**Density of AlGaPN (R3m) as a function of pressure**

We determine, with r2SCAN+D4 calculations in VASP, the pressure that brings the density of AlGaPN (R3m) to 4.001 g/cm³ within 0.010 g/cm³. Calculations are available only at 0, 2.5, 5 and 10 GPa.

At 5 GPa, the first run yields 4.076 g/cm³. It is known that pressure raises the density. With the value so far too high, the search moves to 0 GPa, which yields 3.930 g/cm³. Drawing a straight line through the last two results gives about 2.4 GPa for the target. We use 2.5 GPa, the nearest available setting, and obtain 4.005 g/cm³. With this result inside the tolerance, the search is complete after three runs.